Among 11 crystals that contain caesium, you look for a minimum direct gap of 6.901 eV, with a tolerance of 0.200 eV. The calculations run one by one in Quantum ESPRESSO 7.5 with LDA. The crystal structures were relaxed with PBEsol before these calculations.

The table gives the mean atomic mass, already known, for every candidate.

| candidate | mean atomic mass (u) |
|---|---|
| CsAgH2 (R-3m) | 61 |
| CsSb2Se4 (P-1) | 99 |
| Cs3Sb2Cl9 (P321) | 69 |
| Cs2O (R-3m) | 94 |
| Cs2NaYCl6 (Fm-3m) | 59 |
| CsCl (rock salt) | 84 |
| CsRbICl (P4mm) | 95 |
| Cs6CuAuO2 (P-6m2) | 109 |
| Cs2KYCl6 (Fm-3m) | 61 |
| Cs2LiLaCl6 (Fm-3m) | 62 |
| Cs2SiF6 (Fm-3m) | 45 |

Earlier results for crystals that contain caesium show that a higher mean atomic mass mostly goes with a smaller minimum direct gap. We use this to choose the next candidate.

1. You start with CsCl, which gives 4.666 eV.
2. The result lies below the target. You move to a lower mean atomic mass and pick Cs2LiLaCl6 (62 u), which yields 4.820 eV.
3. To raise the value, you take Cs2SiF6, with a lower mean atomic mass (45 u), and obtain 7.019 eV.

That matches the target of 6.901 eV, and the search ends after three runs.